**Search for the pressure that gives AlB2N3 (Cmc2_1) the wanted band gap**

Using VASP 6.6.1 with optB88-vdW, a series of runs for AlB2N3 (Cmc2_1) was made to locate the pressure that gives a band gap of 4.410 eV to within 0.005 eV. Only the settings 0, 4, 8, 12 and 16 GPa were accessible in the calculations.

A value of 4.454 eV is obtained in the first run, at 0 GPa. Here the opening run sat at a limit of the range and came out too high. The search therefore turns to the remaining side, where 4 GPa gives 4.434 eV. Joining the last two runs by a straight line gives an estimate of about 8.8 GPa, and the closest setting that can be used, 8 GPa, gives 4.412 eV. With this value inside the tolerance, the search is complete.